The task is to find which of 15 crystals with the fcc structure has a transverse speed of sound of 3.379 km/s, within 0.070 km/s. The transverse speed of sound is calculated for one candidate at a time with PET-OMat-S in UPET 0.3.1.

Values of mean nearest-neighbour distance for each candidate, from earlier calculations, are listed below.

| candidate | mean nearest-neighbour distance (Å) |
|---|---|
| Ag | 2.9341 |
| Re | 2.7748 |
| Ir | 2.7381 |
| Sc | 3.2671 |
| Mg | 3.1852 |
| Co | 2.4863 |
| Pd | 2.7883 |
| Hf | 3.1640 |
| Ni | 2.4784 |
| Rh | 2.7079 |
| Ca | 3.9033 |
| Ru | 2.6939 |
| Cu | 2.5541 |
| Tc | 2.7355 |
| Y | 3.5758 |

Earlier results for crystals with the fcc structure show that those with a larger mean nearest-neighbour distance mostly have a lower transverse speed of sound. This guides the choice of candidates. The search starts with Ru, which gives 3.688 km/s. Too high. Moving to a larger mean nearest-neighbour distance, the next run is Ag (mean nearest-neighbour distance 2.9341 Å), with a result of 1.476 km/s. The linear estimate is a mean nearest-neighbour distance of about 2.7275 Å. Among the candidates not yet calculated, Tc is closest with 2.7355 Å. It gives 3.350 km/s. The result matches the target, which identifies this crystal as the one sought and ends the search.